From 9 crystals that contain chlorine, a crystal is to be identified whose maximum zone-centre phonon frequency without LO shift is 317 cm⁻¹, within 7 cm⁻¹. The maximum zone-centre phonon frequency without LO shift is obtained one candidate at a time from r2SCAN calculations in the unnamed code. Earlier calculations provide the mean nearest-neighbour distance for every candidate, as shown below.

| candidate | structure | mean nearest-neighbour distance (Å) |
|---|---|---|
| In2Ag2IBr2Cl | P4mm | 2.8570 |
| K4BrCl3 | R-3m | 3.1728 |
| Cd2AsCl | R3m | 2.6094 |
| Mg2BrCl3 | P-6m2 | 2.4518 |
| PaCl4 | I4_1/amd | 2.6815 |
| Cs2TeCl6 | Fm-3m | 2.8205 |
| Mg4ClF7 | Pm | 2.0339 |
| MgCl2 | Pnnm | 2.4882 |
| AgCl | rock salt | 2.7725 |

Among crystals that contain chlorine, the maximum zone-centre phonon frequency without LO shift has in earlier results mostly fallen as the mean nearest-neighbour distance rises, and the search is guided accordingly.

1. The first candidate is Mg4ClF7, whose maximum zone-centre phonon frequency without LO shift comes out as 537 cm⁻¹.
2. Since the value is too high, a candidate with a larger mean nearest-neighbour distance is chosen, namely Cd2AsCl (2.6094 Å). The calculation gives 211 cm⁻¹.
3. A straight line through the last two results puts the target at a mean nearest-neighbour distance of about 2.4223 Å. Of the crystals left, Mg2BrCl3 comes nearest, with 2.4518 Å. It gives 341 cm⁻¹.
4. The last two results, joined by a straight line, point to a mean nearest-neighbour distance of about 2.4809 Å. The nearest candidate left is MgCl2 (2.4882 Å), which gives 318 cm⁻¹.

This lies within the tolerance, and the crystal is accordingly the one sought.